Search among crystals that contain hafnium for a given elastic constant C33

The 11 crystals that contain hafnium considered here are calculated one at a time with PET-OMAD-S in UPET, until one gives an elastic constant C33 of 422 GPa within 10 GPa.

Values of the formation energy from earlier calculations are given for each candidate in the table below.

| candidate | structure | formation energy (eV/atom) |
|---|---|---|
| Hf3Nb2CN4 | R-3m | -1.55 |
| Hf4Ta2CN5 | P-3m1 | -1.54 |
| Zr3Hf3WN7 | I4mm | -1.66 |
| HfTiVN3 | P-3m1 | -1.65 |
| HfBe5 | P6/mmm | -0.23 |
| HfMoC | P3m1 | -0.49 |
| Hf2Nb3N5 | R-3m | -1.48 |
| ZrHfN2 | I4_1/amd | -1.96 |
| HfTaV2Ge2 | P4mm | -0.56 |
| CaHfCd2Sn4 | P4/mmm | -0.30 |
| HfV2SiC4 | P3m1 | -0.01 |

Within crystals that contain hafnium, earlier work shows that a lower elastic constant C33 is mostly found together with a higher formation energy, and candidates are chosen accordingly. The search begins with CaHfCd2Sn4, which gives 103 GPa. With the result below the target, ZrHfN2 follows, having a formation energy of -1.96 eV/atom, which is lower. Its result is 562 GPa. A linear estimate from the last two results places the target near a formation energy of -1.45 eV/atom. The closest remaining candidate is Hf2Nb3N5, at -1.48 eV/atom, which yields 417 GPa. This crystal meets the target within the tolerance and is the one sought, found after three runs.